At what pressure does the mean nearest-neighbour distance of In2Te3 (R-3m) come to 2.922 Å, within 0.001 Å? To find out, calculations were run with r2SCAN+D3(BJ) in VASP. Calculations are available only at the settings 0, 0.5, 1 and 2 GPa.

At 0 GPa, the first calculation yields 2.933 Å. The value so far is too high. Since pressure usually brings the atoms closer together, the next run used 1 GPa, which gave 2.922 Å. At 1 GPa, the value of 2.922 Å lies within the tolerance, so 1 GPa is the answer. In total, two runs were needed.